Task: find the strain along [0001] under uniaxial stress at which TiSi6C7 (R3m) has a transverse strain of 0.148 %, within 0.020 %. The runs use PET-OMat-S in UPET. The choice of setting is limited to -1.5, -0.75, +0.75 and +1.5 %.

Start at +0.75 %. The result is -0.094 %. At this point the value is too low. The next setting follows from a known fact: a crystal that is stretched in one direction usually shrinks across it. So we take -1.5 %. This gives 0.198 %. The target lies between the results at -1.5 % and +0.75 %. So the next run is at -0.75 %, between them. It gives 0.095 %. The results for -1.5 % and -0.75 % bracket 0.148 %. Both miss the tolerance. We report -1.5 % as the closest, with 0.198 %. A straight line through the two results gives about -1.14 % for the target.